Which thickness of a film with (010) faces gives Al2GaAs2P (Cm) an ionisation energy of 5.363 eV, within 0.002 eV, is the question here, and calculations with PBE in the unnamed code settle it. We restrict the runs to 4, 6, 8 and 10 Å, and no intermediate settings are computed.

We begin at 10 Å and obtain 5.314 eV. Because the opening run already sits at the end of the range and falls short of the target, the search can only continue in one direction. The next run uses 6 Å and yields 5.364 eV. The value now falls within the tolerance, which ends the search after two runs.